The biaxial strain in the (0001) plane required for ZnS (R3m) to have a density of 4.045 g/cm³, within a tolerance of 0.004 g/cm³, is found through a series of PET-MAD-S 1.6 calculations in UPET. Calculations are available only at the settings 0, +0.5, +1 and +1.5 %.

The opening run is made at 0 % and gives 4.129 g/cm³. Physical reasoning fixes the next step. The present value is too high, and stretching a crystal usually lowers its density, so the search continues with +1 %, giving 4.073 g/cm³. A linear estimate from the last two results places the target near +1.50 %. The closest setting available, +1.5 %, yields 4.045 g/cm³. The target of 4.045 g/cm³ is thereby met within the tolerance, and the search ends after three runs.